This entry documents a search among 12 crystals of two elements for a density of states at the Fermi level of 1.5 states/eV per atom (tolerance 0.1 states/eV per atom), evaluating candidates individually with revPBE in FLEUR MaX-R8.1. Prior to these calculations, all structures had been relaxed using PBEsol. The mean atomic mass, known for all candidates, is given in the table below.

| candidate | structure | mean atomic mass (u) |
|---|---|---|
| MnNi | CsCl type | 56.82 |
| ZrC | rock salt | 51.62 |
| Bi7Br3 | C2/m | 170.26 |
| InPt3 | Cu3Au type | 175.01 |
| TiTa | R-3m | 114.41 |
| NbC | rock salt | 52.46 |
| HfC | rock salt | 95.25 |
| TiC | rock salt | 29.94 |
| TiTa | CsCl type | 114.41 |
| PdSi | Pnma | 67.25 |
| TiTa | Cmmm | 114.41 |
| TiTa | P3m1 | 114.41 |

For crystals of two elements, earlier results indicate that mean atomic mass and density of states at the Fermi level mostly rise together. Candidates with a higher mean atomic mass are therefore expected to have a higher density of states at the Fermi level. The first calculation, for NbC, yields 0.4 states/eV per atom. Since the result is below target, TiTa (R-3m) is chosen for its higher mean atomic mass of 114.41 u. It gives 1.5 states/eV per atom. The search therefore ends with this crystal, having required two runs in total.